The aim is to identify, among 12 crystals of space group P2_1/c, one with a band gap of 3.301 eV within 0.100 eV, and to this end the candidates are calculated one at a time with PBE in CP2K. The crystal structures used in these calculations had previously been relaxed with PBEsol. The table below lists the candidates together with their mean atomic mass, which is already known.

| candidate | mean atomic mass (u) |
|---|---|
| PdPtSe4 | 102.90 |
| CsInTe3 | 126.11 |
| MgTi2P2O10 | 22.80 |
| CsBSe3 | 76.13 |
| BaSc2ZrO6 | 41.45 |
| CaMgO4 | 21.40 |
| Ag2BiS3 | 86.82 |
| HgPtO2 | 106.92 |
| CaSc2ZrO6 | 31.72 |
| RuSbS | 84.96 |
| SiGeO4 | 27.45 |
| HfVSe4 | 90.89 |

The choice of candidates is guided by earlier results for crystals of space group P2_1/c, in which the band gap is mostly smaller where the mean atomic mass is higher.

The search opens with CsBSe3, for which the band gap comes to 1.642 eV. With the value too low, the next choice is CaSc2ZrO6, which has a lower mean atomic mass of 31.72 u and gives 3.276 eV. It follows that this is the crystal being looked for, found after two runs.